### Progress on finding the share of Sc replaced by Li that gives ScPd (CsCl type) the wanted volume per atom

Our aim was to locate the share of Sc replaced by Li at which ScPd (CsCl type) has a volume per atom of 15.104 Å³, allowing a deviation of 0.200 Å³, and we did this through a series of PBEsol calculations in VASP 6.6.1. The calculations could only be carried out at 0, 25, 50, 75 and 100 %, so the answer has to be read from these settings.

Our starting point was 0 %, where the calculation gave 17.433 Å³. After the first run, made at an extreme of the range, came out too high, the direction of the search was fixed, and the following run at 50 % produced 15.129 Å³. The result matches the target of 15.104 Å³ within the tolerance, and with two runs made the search was finished.